vdW-DF-C09 calculations in SIESTA are used to find the biaxial strain in the (001) plane that gives Rh (fcc) a volume per atom of 13.169 Å³. A result within 0.020 Å³ counts as a match. Only -3, -2, -1 and 0 % can be used as settings.

First run: 13.602 Å³ at 0 %. The value so far is too high. It is known that stretching a crystal usually gives it more volume. The next setting is therefore -1 %. It gives 13.455 Å³.

By a straight line through the last two results, the target lies at about -2.9 %. -3 % is the nearest setting that can be used. It gives 13.169 Å³. -3 % gives 13.169 Å³, which matches 13.169 Å³ within the tolerance. The search used three runs.